Using PBEsol in VASP, I vary the pressure until the change in volume per atom of NbVSiN (R3m) is -1.68 % to within 0.10 %. My runs have to be done at one of 1.5, 3, 4.5 and 6 GPa.

The first run, at 3 GPa, gives -1.43 %.
That is too high, and one run does not tell me which way to go, so I made a second run at 1.5 GPa. It gives -0.73 %.
The last step went the wrong way, so I went to 4.5 GPa, on the other side. It gives -2.11 %.
No setting hits the target. 3 GPa and 4.5 GPa are neighbours, and -1.68 % lies between their results, but neither is within tolerance. The closest is 3 GPa with -1.43 %. A straight line between the two reaches -1.68 % at about 3.6 GPa.

All runs from this entry, in the order I carried them out, are in the table below.

```
pressure (GPa)  change in volume (%)
3                              -1.43
1.5                            -0.73
4.5                            -2.11
```